## Target ionisation energy among films that contain bromine

Target: an ionisation energy of 5.016 eV ± 0.030 eV, sought among 9 films that contain bromine. Each candidate is a separate PBE calculation in Quantum ESPRESSO 7.5. Previous calculations supply the band gap of each candidate, shown in the table that follows.

\begin{tabular}{lrrr}
\hline
candidate & crystal structure & film & band gap (eV) \\
\hline
CsKBr2(11-20) & R-3m & 9.9 Å & 3.787 \\
Cs2PtBr4F2(110) & – & 8 Å, F at the surface & 1.721 \\
Cu3I2Br(100) & Imm2 & 6.3 Å & 1.097 \\
K5BrCl4(11-20) & R-3m & 9.1 Å & 4.045 \\
Cu3Ag2BrCl4(11-20) & R3m & 3.9 Å & 1.061 \\
Si4Br(111) & – & 13 Å, H-capped, Br at the surface & 0.840 \\
TlBr(001) & rock salt & 13.5 Å & 2.687 \\
ZnCdBrN(11-20) & R3m & 5.2 Å & 0.637 \\
Li4BrCl3(11-20) & R-3m & 3.7 Å & 4.934 \\
\hline
\end{tabular}

Earlier work on films that contain bromine suggests that their band gaps and ionisation energies mostly rise together, a larger band gap going with a higher ionisation energy. That guided the selection here.

A first calculation for Si4Br(111) returns 5.362 eV. The value is above the target, so ZnCdBrN(11-20) is chosen for its smaller band gap of 0.637 eV. Its result is 4.987 eV. The search ends with this crystal, whose result is within the tolerance.